The question addressed here is the biaxial strain in the (010) plane needed for the volume per atom of MgZn7O8 (Pm) to reach 12.19 Å³ within 0.02 Å³. It is answered by PET-OMat-S calculations run in UPET. Calculations are available only at -1.6, -0.8, 0, +0.8 and +1.6 %.

The initial run is made at 0 % and gives 12.38 Å³. So far the value is too high. It is known that stretching a crystal usually gives it more volume. The next run accordingly used -1.6 % and obtained 12.20 Å³. This meets the target 12.19 Å³ within the tolerance, and no further run is needed.